From a pool of 10 crystals with the wurtzite structure, one candidate at a time is calculated with LAK in VASP, with the goal of finding an effective hole mass of 0.490 mₑ to within 0.020 mₑ. Previously computed values of the band gap are collected for all candidates in the following table.

| candidate | band gap (eV) |
|---|---|
| InP | 1.383 |
| CdSe | 1.263 |
| GaP | 2.113 |
| AlSb | 1.445 |
| MgTe | 3.224 |
| MgS | 4.588 |
| GaN | 2.502 |
| AlN | 5.357 |
| AlAs | 2.386 |
| AlP | 2.675 |

Among crystals with the wurtzite structure, previous calculations show that a larger band gap generally accompanies a larger effective hole mass. The selection is informed by this correlation. MgTe is calculated first and gives 0.519 mₑ. The result is above the target, so AlP, with a smaller band gap of 2.675 eV, is calculated next and gives 0.478 mₑ. Agreement with 0.490 mₑ is achieved within the tolerance, identifying this crystal as the one sought.